## Strain along [111] under uniaxial stress as a control on the mean nearest-neighbour distance of Si3N4 (I-43d)

This search looks for the strain along [111] under uniaxial stress that brings the mean nearest-neighbour distance of Si3N4 (I-43d) to 1.7388 Å within 0.0005 Å. All runs use PBEsol in VASP. The available settings were limited to -1.5, -0.75, 0, +0.75 and +1.5 %.

Starting at 0 %, the calculation gives 1.7478 Å.

So far the result is too high, and because stretching a crystal usually moves its atoms apart, the search moves to -1.5 %. There the calculation gives 1.7390 Å. Here the target of 1.7388 Å is met within the tolerance, after two runs in total.